Finding the biaxial strain in the (001) plane that gives Si4GeSnO12 (C2) a chosen in-plane stress

The question is at which biaxial strain in the (001) plane the in-plane stress of Si4GeSnO12 (C2) reaches -1.42 GPa, within 0.20 GPa. Calculations with PBE in VASP 6.6.1 are used to answer it. The accessible settings are limited to -2, -1, +1 and +2 %.

The first setting tried is -2 %. It gives -1.89 GPa. The value so far is too low. It is known that more stretching needs more tensile stress. The next run therefore uses +1 %, which gives 0.88 GPa. The target lies between the results at -2 % and +1 %. The next run is therefore at -1 %, between the two. It gives -0.92 GPa. Between -2 % and -1 % there is no further setting to try. The target of -1.42 GPa lies between their results, yet both miss the tolerance. The nearer result, -1.89 GPa, belongs to -2 %. A linear estimate puts the crossing at about -1.5 %.